### The shear modulus across crystals that contain indium and the search for a target value

Goal: a shear modulus of 137 GPa, within 4 GPa, among 11 crystals that contain indium. Method: PET-OMAD-S in UPET 0.3.1, applied to one candidate after another.

Previous calculations already give one property for each candidate. That property is the formation energy. The table shows it.

```
candidate           formation energy (eV/atom)
AlGaInSb3 (Imm2)                        −0.096
Sc4InN5 (R-3m)                          −1.631
HfInIrRu (F-43m)                        −0.578
AlGa2InSb3As (Cm)                       −0.119
Sc4InN5 (I4/mmm)                        −1.622
SrIn2 (P6/mmm)                          −0.445
Al2In3Sb3P2 (Imm2)                      −0.151
Ga3InSb2As2 (Pm)                        −0.173
InCuAg2 (Pmn2_1)                        −0.004
Ga3In3Sb2AsP3 (Cm)                      −0.165
AlGaIn6N8 (Pm)                          −0.208
```

Earlier results for crystals that contain indium show a trend. Those with a higher formation energy mostly have a lower shear modulus. We use this to guide the choice.

1. We calculate InCuAg2 first. Its shear modulus is 26 GPa.
2. Too low. The next choice is Sc4InN5 (I4/mmm), whose formation energy is lower, at −1.622 eV/atom. Its result is 136 GPa.

The target was 137 GPa. This crystal meets it, so the search stops here.